### Matching a wanted density in GaInS3 (C2/m) by changing the biaxial strain in the (001) plane

I search for the biaxial strain in the (001) plane that gives GaInS3 (C2/m) a density of 4.351 g/cm³, within 0.004 g/cm³. The runs use PBEsol in GPAW 26.7.0. Keep in mind that the setup allows -0.5, 0, +0.5 and +1 % and nothing else.

The first result, at 0 %, is 4.323 g/cm³. The value so far is too low. Since stretching a crystal usually lowers its density, I move to -0.5 %, which gives 4.353 g/cm³. It falls within the tolerance, which ends the search after two runs. Interpolating between the runs, exactly 4.351 g/cm³ would come at about -0.467 %.